Calculations with r2SCAN+SOC in VASP are used to find which of 8 crystals that contain oxygen reaches a density of states near the Fermi level of 1.11 states/eV per atom, within 0.03 states/eV per atom. We go through the candidates one by one. These results rest on structures relaxed with PBEsol, which is another method than the one used here. The mean atomic mass of every candidate is known beforehand and is shown below.

\begin{tabular}{lrr}
\hline
candidate & structure & mean atomic mass (u) \\
\hline
VSiO2 & R-3m & 28 \\
VPbO2 & R-3m & 73 \\
Pr2SeO2 & P-3m1 & 79 \\
Pr2SO2 & P-3m1 & 69 \\
VCuO2 & P6\_3/mmc & 37 \\
TlCuO2 & P6\_3/mmc & 75 \\
VSnO2 & R-3m & 50 \\
Pr2TeO2 & P-3m1 & 88 \\
\hline
\end{tabular}

In earlier results for crystals that contain oxygen, crystals with a higher mean atomic mass mostly show a higher density of states near the Fermi level. The choice of candidate follows this trend.

1. We start the search with Pr2TeO2 and obtain 1.20 states/eV per atom.
2. Too high. To bring the value down, we move to a lower mean atomic mass. The next candidate is Pr2SeO2 with 79 u, and it gives 1.11 states/eV per atom.

This crystal meets the target of 1.11 states/eV per atom. The search took two runs.